Among 11 point defects in crystals that contain silicon, one with a substitution energy of 2.8 eV, within 0.2 eV, is sought. Each candidate gets its own r2SCAN+D3(BJ)-ATM calculation in the unnamed plane-wave code. Earlier calculations give the change in volume per atom of every candidate:

```
candidate  crystal structure                                                             defect  change in volume (%)
MgSiP2                 I-42d                                         Be-doped, cell of 40 atoms                  -1.9
WSiC2                   P3m1                                         Al-doped, cell of 48 atoms                   0.6
PdPtSi2               P2_1/m  Ge-doped, −3% biaxial strain in the (010) plane, cell of 32 atoms                   0.4
CdSiAs2                I-42d                                         Au-doped, cell of 40 atoms                  -0.6
MgSiO3                  Cmcm                                          B-doped, cell of 60 atoms                   1.1
TaSiC2                  P3m1                                         As-doped, cell of 48 atoms                   2.6
WMo2Si6                 C222                                          P-doped, cell of 36 atoms                   0.1
SiC              zinc blende                                         Ga-doped, cell of 54 atoms                   0.7
Si2N2O                Cmc2_1                                          H-doped, cell of 60 atoms                   0.8
TaW2Si6                 C2/m                                          V-doped, cell of 45 atoms                  -0.9
ThCu2Si2              I4/mmm                                         Sr-doped, cell of 25 atoms                   0.6
```

Earlier results for point defects in crystals that contain silicon show that those with a larger change in volume per atom mostly have a higher substitution energy. This guides the choice.

A first calculation for H-doped Si2N2O gives 7.1 eV. Since the value is too high, Be-doped MgSiP2 is tried next for its smaller change in volume per atom of -1.9 %. It gives 1.0 eV. Linear estimate from the last two results: a change in volume per atom of about -1.1 %. Next is V-doped TaW2Si6 (-0.9 %), the closest left, with 0.0 eV. Contrary to the rule of thumb, V-doped TaW2Si6 moved away from the target, so the change in volume per atom is not all that matters. The search continues. Since the value is too low, Al-doped WSiC2 is tried next for its larger change in volume per atom of 0.6 %. It gives 0.0 eV. That is below the target, so the next candidate should have a larger change in volume per atom: Ga-doped SiC, whose change in volume per atom is 0.7 %. It gives 2.7 eV. This is the crystal sought, and the search ends.